Which biaxial strain in the (001) plane gives TaSbO5 (P2/m) a minimum direct gap of 1.738 eV, within 0.050 eV? Calculations with PBEsol in VASP settle this. We can run the calculations only at -2.4, -1.2, 0, +1.2 and +2.4 %.

We start at 0 % and get 1.514 eV. Since the value is too low and one point gives no direction, we add a run at +1.2 %, which yields 1.250 eV. A straight line through the last two points meets the target at roughly -1.0 %. At -1.2 %, the nearest setting, we get 1.742 eV. This lies within the tolerance, so the search stops here after three runs.